# Search over strain along [1-100] under uniaxial stress for a wanted band gap of MgCd4Te5 (R3m)

Runs with r2SCAN in the unnamed plane-wave code were made to find the strain along [1-100] under uniaxial stress at which MgCd4Te5 (R3m) had a band gap of 1.390 eV, within 0.004 eV. Only the settings 0, +0.75, +1.5 and +2.25 % were available for the runs.

At +2.25 %, the first run gave 1.303 eV. The first run sat at one end of the range of settings and fell short of the target. With settings left on one side only, +1.5 % was chosen next. It gave 1.333 eV. From the last two runs, a linear estimate placed the target near +0.08 %. The nearest available setting, 0 %, gave 1.388 eV. With the result within the tolerance around the target of 1.390 eV, the search was complete after three runs.